**Finding the right biaxial strain in the (10-10) plane for a chosen density in Si3Ge7 (R3m)**

At which biaxial strain in the (10-10) plane does the density of Si3Ge7 (R3m) reach 4.21 g/cm³, to within 0.01 g/cm³? Calculations with PBE in GPAW can answer that. Runs are possible at -1.6, -0.8, 0, +0.8 and +1.6 %, and at no other settings.

At 0 %, the starting point, the result is 4.32 g/cm³. It is well established that stretching a crystal usually lowers its density. Given that the current value is too high, +1.6 % is the natural next choice, and it yields 4.21 g/cm³. This lands close enough to the target of 4.21 g/cm³, and the search stops there.